Tuning the lattice parameter b of Mg4GaCuO6 (P2/m) by pressure

Using VASP 6.6.1 with PBEsol, we search for the pressure giving Mg4GaCuO6 (P2/m) a lattice parameter b of 3.017 Å, within 0.003 Å. We can run at 0, 2, 4 and 8 GPa only.

At 4 GPa, the first result is 2.998 Å. So far the result is too low. Given that pressure usually shortens the lattice parameters, 0 GPa is the natural next step, and it gives 3.033 Å. Next, a linear estimate: about 1.8 GPa. The nearest available setting is 2 GPa, and it gives 3.015 Å. Since this falls within the tolerance, no further run is needed.